### On the share of Se replaced by S required for a chosen longitudinal speed of sound in CdSe (wurtzite)

This study identifies, by calculation, the share of Se replaced by S required for the longitudinal speed of sound of CdSe (wurtzite) to equal 4.0 km/s within 0.1 km/s. All runs use PBEsol as implemented in VASP 6.6.1. Runs are available exclusively at 0, 25, 50, 75 and 100 %, and no intermediate settings were examined.

The first calculation, at 25 %, gives 3.7 km/s.

This falls short of the target, and a single run does not indicate the direction of change, so a second run is performed at 75 %, giving 4.0 km/s.

This value meets the target within the tolerance, and no further calculations are required.